**Worked example: the biaxial strain in the (001) plane at which MgW (Cmmm) reaches a given density**

Here the biaxial strain in the (001) plane is varied until the density of MgW (Cmmm) lies within 0.03 g/cm³ of 10.54 g/cm³. Every run uses PET-OMAD-S and the program UPET. Runs are available at -1.5, -0.75, 0, +0.75 and +1.5 % only, so the answer must be sought among these settings.

Starting at 0 %, the result is 10.40 g/cm³.

It is known that stretching a crystal usually lowers its density. With the present result too low, that points us towards -0.75 %, and the calculation there gives 10.53 g/cm³. We are within the tolerance, so the search is complete.